The target was a density of 4.0 g/cm³, within 0.1 g/cm³. The candidates were 12 crystals that contain sulfur. I calculated one at a time, with HSE06 in the unnamed plane-wave code. The mean atomic mass is already known for every candidate. Here it is:

| candidate | structure | mean atomic mass (u) |
|---|---|---|
| GeSnS4 | I-4 | 53.3 |
| Ga2SiS | I-42d | 49.9 |
| Y2Cu2SeSO2 | Imma | 56.0 |
| Nb6PbS16 | Amm2 | 55.5 |
| Zn4SeS3 | Pmm2 | 54.6 |
| Al2Ag2Se3S | C2 | 67.3 |
| PbSeS | P4/mbm | 106.1 |
| Mg2Cd3S5 | I-4m2 | 54.6 |
| AlCu2BS4 | I-4 | 36.6 |
| Mg4TeS3 | Cm | 40.1 |
| Mg6Se5S | C2/m | 47.7 |
| GeS2 | rutile | 45.6 |

I chose by mean atomic mass. In earlier results for crystals that contain sulfur, crystals with a higher mean atomic mass mostly have a higher density. I started with Y2Cu2SeSO2, which gave 5.9 g/cm³. The result was above the target. So I went to a lower mean atomic mass and chose AlCu2BS4 (36.6 u). That gave 3.7 g/cm³. From the last two results, a linear estimate suggests a mean atomic mass of about 39.2 u. So I ran Mg4TeS3, whose mean atomic mass of 40.1 u is closest. That gave 2.7 g/cm³. That didn't follow the rule. The result for Mg4TeS3 moved away from the target, so more than mean atomic mass matters here. I kept going. Being too low, the value points to a higher mean atomic mass. Accordingly, Nb6PbS16 (55.5 u) is calculated next, giving 4.1 g/cm³. That matches 4.0 g/cm³ within the tolerance. This is the one. It took four runs.